Target: a volume per atom of 12.86 Å³ for HfCo5NiGe6 (Cmm2), within 0.01 Å³, to be reached by adjusting the strain along [100] under uniaxial stress. Runs use PBEsol in VASP. Runs are possible only at 0, +0.75, +1.5 and +2.25 %.

First run at 0 % gives 12.76 Å³.

Next run: +0.75 %, chosen because the value is too low and stretching a crystal usually gives it more volume. It gives 12.81 Å³.

By a straight line through the last two points, the target lies at about +1.50 %. The run at +1.5 %, the closest setting available, gives 12.86 Å³.

The search ends with this run, as the result lies within the tolerance.